### Finding the biaxial strain in the (001) plane at which SnP (I4mm) reaches a target volume per atom

For SnP (I4mm), which biaxial strain in the (001) plane brings the volume per atom to 21.4 Å³? We accept a result within 0.1 Å³. Calculations are done with PET-MAD-S 1.6, using UPET 0.3.1. Only -3, -2, -1 and 0 % can be used as settings.

At -2 %, the first run gives 21.7 Å³. We try -3 % next, because the value is too high and stretching a crystal usually gives it more volume. The run gives 21.4 Å³. The result lies within the tolerance, so the search is over.